Finding the share of Na replaced by Li that gives NaCl (rock salt) the volume per atom we want

At which share of Na replaced by Li does NaCl (rock salt) reach a volume per atom of 21.877 Å³, within 0.300 Å³? I worked this out with optB88-vdW calculations in VASP. The setup allows runs at 0, 25, 50, 75 and 100 %, but not at any other setting.

I started at 50 %, which gave 19.545 Å³. It came out too low. To find out which way to go, I ran 25 % as well and got 20.746 Å³. Drawing a straight line through the last two results puts the target near 1 %, so I went to the closest setting, 0 %, and got 21.833 Å³. Since that falls inside the tolerance, no further runs were needed. In total it took three runs.

Below is a table of all the runs described above, in the order I made them.

```json
[
  {"share replaced (%)": 50, "volume per atom (Å³)": 19.545},
  {"share replaced (%)": 25, "volume per atom (Å³)": 20.746},
  {"share replaced (%)": 0, "volume per atom (Å³)": 21.833}
]
```